### Solving for biaxial strain in the (0001) plane: the mean nearest-neighbour distance of GaInS2 (P-6m2)

For GaInS2 (P-6m2), we search for the biaxial strain in the (0001) plane at which the mean nearest-neighbour distance equals 2.4885 Å within 0.0020 Å. All runs use optB88-vdW in CP2K 2026.2. The set of possible settings consists of 0, +1.5, +3 and +4.5 % and nothing in between.

The search begins at 0 %, which gives 2.4732 Å. We know that stretching a crystal usually moves its atoms apart. With the current value too low, this points to +3 %, which yields 2.5033 Å. The linear estimate from the last two runs points to about +1.5 %. We run at +1.5 %, the closest available setting, and obtain 2.4879 Å. With this run the target 2.4885 Å is met within the tolerance. The search is complete after three runs.